Among 11 crystals of space group I-42d, which has a minimum direct gap of 3.8 eV, within 0.1 eV? We calculate the minimum direct gap for one candidate after another with MS1 in VASP 6.6.1. For each candidate, the volume per atom from earlier calculations is:

| candidate | volume per atom (Å³) |
|---|---|
| TiZnN2 | 12.1 |
| CaTiN2 | 14.6 |
| AlAuTe2 | 29.5 |
| CdSiP2 | 21.3 |
| MgGeAs2 | 25.0 |
| BeGeN2 | 9.2 |
| MgTiN2 | 12.5 |
| SiS2 | 23.0 |
| Al2GeSe | 23.9 |
| TiCdN2 | 14.1 |
| CdSiAs2 | 24.1 |

For crystals of space group I-42d, earlier results indicate that the minimum direct gap is mostly smaller where the volume per atom is larger. The choice of candidates follows this trend. The first candidate is AlAuTe2. Its minimum direct gap comes out as 0.5 eV. This is too low, so a crystal with a smaller volume per atom is tried next: TiZnN2, whose volume per atom is 12.1 Å³. It gives 2.8 eV. The result is below target, so a smaller volume per atom is called for. BeGeN2 has 9.2 Å³ and comes out at 3.8 eV. The result meets the target of 3.8 eV, so this is the crystal that was looked for.